**Finding the biaxial strain in the (0001) plane that gives WMoSe4 (P-6m2) a chosen minimum direct gap**

The target is a minimum direct gap of 1.118 eV for WMoSe4 (P-6m2). A deviation of up to 0.020 eV is acceptable. We change the biaxial strain in the (0001) plane and calculate with LDA (VWN) in FLEUR. The structures used here were not relaxed with the same method. They were relaxed beforehand with PBE+D3(BJ). Only the following settings can be chosen for a run: 0, +1.2, +2.4 and +3.6 %.

At 0 %, the first calculation yields 1.336 eV.

The first run sat at one end of the range of settings, and its result came out too high. That leaves settings on one side only. The next run, at +1.2 %, gives 1.220 eV.

The last two runs define a straight line. That line hits the target near +2.3 %. We run at +2.4 %, the nearest setting, and obtain 1.112 eV.

We have hit the target within the tolerance. The search is over.